We search 15 crystals with the half-Heusler structure for an effective electron mass of 1.58 mₑ, within 0.05 mₑ, running PBEsol in Quantum ESPRESSO 7.5 for one candidate at a time. The table below lists the minimum direct gap for each candidate, taken from earlier calculations.

```json
[
  {"candidate": "TaAlPt", "minimum direct gap (eV)": 0.568},
  {"candidate": "TaRuAs", "minimum direct gap (eV)": 0.999},
  {"candidate": "BaHF", "minimum direct gap (eV)": 3.710},
  {"candidate": "TiRuTe", "minimum direct gap (eV)": 1.272},
  {"candidate": "TaIrSi", "minimum direct gap (eV)": 1.357},
  {"candidate": "NbInPt", "minimum direct gap (eV)": 0.520},
  {"candidate": "HfPdSi", "minimum direct gap (eV)": 1.466},
  {"candidate": "NbRhPb", "minimum direct gap (eV)": 1.008},
  {"candidate": "LiZnP", "minimum direct gap (eV)": 1.651},
  {"candidate": "ZrPdGe", "minimum direct gap (eV)": 1.230},
  {"candidate": "TiNiSi", "minimum direct gap (eV)": 1.286},
  {"candidate": "NbFeSb", "minimum direct gap (eV)": 1.217},
  {"candidate": "TiAlAu", "minimum direct gap (eV)": 0.758},
  {"candidate": "ZrRuTe", "minimum direct gap (eV)": 1.134},
  {"candidate": "TaCoSi", "minimum direct gap (eV)": 1.612}
]
```

We choose candidates with one rule in mind: in earlier results for crystals with the half-Heusler structure, those with a larger minimum direct gap mostly had a larger effective electron mass. Candidate one: TaAlPt. Result: 0.14 mₑ. The result is below the target, which points to a crystal with a larger minimum direct gap. For BaHF, with a minimum direct gap of 3.710 eV, the value obtained is 1.60 mₑ. This is the crystal we were looking for, so the search ends here.